**Which of the crystals of space group Pm has the shear modulus we need**

The question was which of 11 crystals of space group Pm has a shear modulus of 12.0 GPa, to within 3.0 GPa. I calculated the shear modulus for one candidate at a time with PET-OMAD-S in UPET 0.3.1. The table below gives the mean nearest-neighbour distance for each candidate, taken from earlier calculations.

```
candidate     mean nearest-neighbour distance (Å)
Cd3Pd3Bi2                                  2.8029
TiPdPt2Si3Ge                               2.4600
Zn2Pb6Se5S3                                2.6694
Mg3CdHgSe4S                                2.5485
AlGa4In3As8                                2.4921
Si8GeC7                                    1.9100
TaNbSbPS2                                  2.4840
Hf2GeN4                                    1.9417
Al2Ga2PN3                                  1.9681
Zn3CdTe2Se2                                2.5092
Ti3TaSi4                                   2.4726
```

Among crystals of space group Pm, a larger mean nearest-neighbour distance usually goes with a lower shear modulus, at least in earlier results. That steered which candidates I picked.

I started with Zn3CdTe2Se2, which came out at 21.4 GPa.

That is too high, so the next candidate had a larger mean nearest-neighbour distance: Mg3CdHgSe4S, at 2.5485 Å. It gave 13.3 GPa.

So this is the crystal in question, and the search ended after two runs.